**Searching crystals that contain aluminium for a chosen density**

We have 13 crystals that contain aluminium and want one whose density is 4.63 g/cm³, plus or minus 0.10 g/cm³. One candidate at a time, we calculate it with r2SCAN in the unnamed plane-wave code. The mean atomic mass of every candidate is known in advance, so here it is.

```
candidate          mean atomic mass (u)
TiAl3 (P6_3/mmc)                     32
Al2GaInN4 (Cm)                       37
Al3InN4 (P-43m)                      31
Al2GaAg3O6 (C2/m)                    45
AlCuIr (P3m1)                        94
Al2CuAuS4 (I-4)                      55
Al6GaP7 (R3m)                        32
Al4SbPS3 (P-6m2)                     40
Al3As2P (Cmc2_1)                     44
Al2Ga2Sb2PN (P2)                     60
Al4SbAs3 (P-43m)                     57
YScAl2O6 (P-3m1)                     28
YAlInN3 (Cm)                         45
```

Among crystals that contain aluminium, a higher mean atomic mass has mostly gone with a higher density in earlier results, so we can use the mean atomic mass as a guide.

We start with Al3InN4, and its density comes out at 4.52 g/cm³. Too low. We go to a higher mean atomic mass and take TiAl3, whose mean atomic mass is 32 u. That gives 3.43 g/cm³. The rule of thumb doesn't hold for TiAl3: the result got further from the target, so other things matter besides the mean atomic mass. Since that's too low, we look for a higher mean atomic mass. For Al4SbPS3 the mean atomic mass is 40 u, and the result is 3.18 g/cm³. Against what the rule of thumb suggests, Al4SbPS3 takes us further from the target, which shows the mean atomic mass isn't the whole story. Since that's too low, we look for a higher mean atomic mass. For Al2CuAuS4 the mean atomic mass is 55 u, and the result is 4.70 g/cm³. That is within the tolerance, so this crystal is the one we were looking for, found after four runs.